Problem: at which pressure does the density of TaAs (I4_1md) reach 13.164 g/cm³, to within 0.040 g/cm³? We answer this with PBEsol calculations in VASP 6.6.1. Keep in mind that calculations are available only at 0, 4, 8 and 12 GPa, so the answer has to be one of these settings.

The calculation at 4 GPa comes out at 12.693 g/cm³.
So far the result is too low. Recall that pressure raises the density. Following that, we try 12 GPa next and obtain 13.156 g/cm³.
This is within the tolerance, so the search stops here.